Solution: choosing the thickness of a film with (001) faces that gives HfO2 (I4_1/amd) its wanted band gap

For HfO2 (I4_1/amd), find the thickness of a film with (001) faces at which the band gap comes to 3.82 eV within 0.01 eV. Each run is a calculation with PBE in Quantum ESPRESSO. Runs can be done only at 5.3, 7.9, 10.6 and 13.2 Å.

A first calculation at 13.2 Å yields 3.61 eV. Result of the first run: too low, at an extreme setting. That leaves the settings on one side only. Next: 10.6 Å, which gives 3.67 eV.

Not far enough yet, so the search continues past the last setting to 7.9 Å, with 3.79 eV. Since the last step helped but fell short, 5.3 Å comes next. It gives 3.82 eV. This is within the tolerance, so the search ends here.